Tuning the lattice parameter a of TiTaC2 (P4/mmm) by pressure

At which pressure does the lattice parameter a of TiTaC2 (P4/mmm) reach 3.0573 Å, within 0.0020 Å? PBEsol calculations in SIESTA 5.4.2 answer this. Runs can be done only at 0, 5, 10 and 15 GPa.

The first run, at 0 GPa, gives 3.1043 Å. So far the result is too high, and pressure usually shortens the lattice parameters. The search therefore moves to 10 GPa and obtains 3.0728 Å. A straight line through the last two results points to roughly 14.9 GPa. We take 15 GPa, the nearest setting available, and get 3.0583 Å. The result is close enough to 3.0573 Å, and the search ends here.